# Matching a target electron affinity among single layers

Here we search 13 single layers for an electron affinity of 5.567 eV, to within 0.100 eV. Each candidate is calculated in turn with PBE, using PySCF 2.15.1. The geometries come from an earlier relaxation with PBEsol. Earlier calculations already give the band gap of each candidate:

<table>
<tr><th>candidate</th><th>band gap (eV)</th></tr>
<tr><td>MnBi2Te4</td><td>0.732</td></tr>
<tr><td>GeSnSe4</td><td>0.282</td></tr>
<tr><td>ZnBiSbTe4</td><td>0.386</td></tr>
<tr><td>MnBi2Se4</td><td>0.660</td></tr>
<tr><td>W3MoS8</td><td>1.904</td></tr>
<tr><td>In3Te2S</td><td>1.793</td></tr>
<tr><td>CrBr2Cl</td><td>1.752</td></tr>
<tr><td>PbO</td><td>2.890</td></tr>
<tr><td>W3MoTe8</td><td>1.209</td></tr>
<tr><td>SnPbO2</td><td>2.695</td></tr>
<tr><td>GeSnO4</td><td>2.850</td></tr>
<tr><td>Hf4P2Se3SCl2</td><td>0.296</td></tr>
<tr><td>WS2</td><td>2.002</td></tr>
</table>

Among single layers, a larger band gap has mostly gone with a smaller electron affinity in earlier results. That is used here to pick candidates.

The first candidate is SnPbO2, with an electron affinity of 1.944 eV.

That is too low, so a crystal with a smaller band gap is next: GeSnSe4, whose band gap is 0.282 eV. It gives 5.610 eV.

This is the crystal we were looking for, found after two runs.